# Tuning the lattice parameter a of TiSi (Cmmm) by pressure

Here we look for the pressure at which the lattice parameter a of TiSi (Cmmm) equals 3.5992 Å, within 0.0020 Å, based on PBEsol calculations in VASP 6.6.1. Runs are available only at the following settings: 0, 2.5, 5 and 7.5 GPa.

Starting at 0 GPa, the calculation gives 3.6308 Å.

The value so far is too high. Since pressure usually shortens the lattice parameters, the next setting to try is 2.5 GPa, and it gives 3.6143 Å.

A linear estimate from the last two runs points to about 4.8 GPa. The run is made at 5 GPa, the nearest available setting, and yields 3.5981 Å.

That is within the tolerance of the target, so the search ends after three runs in total.